The aim is to find the biaxial strain in the (001) plane at which ZrHfO4 (Pc) has a mean nearest-neighbour distance of 2.0685 Å within 0.0010 Å, using CHGNet 0.3.0 calculations in the chgnet package. Runs are available only at -2.4, -1.6, -0.8 and 0 %.

Run 1 at 0 %: 2.0768 Å. The last result is too high. Given that stretching a crystal usually moves its atoms apart, the search continues with -0.8 %. The result there is 2.0681 Å. This is within the tolerance, and the search ends. By interpolation between runs, a value of exactly 2.0685 Å corresponds to about -0.763 %.